At which biaxial strain in the (001) plane does the in-plane stress of BaZrSb6 (C2/m) come to -0.6 GPa, within 0.1 GPa? Calculations with PBE in VASP answer this. No values are stored for settings other than -2.4, -1.2, +1.2 and +2.4 %.

At +2.4 %, the starting run gives 1.0 GPa. The value so far is too high. Since more stretching needs more tensile stress, the next run uses -1.2 %, which gives -0.6 GPa. Since this lies within the tolerance of the target, no further runs are needed.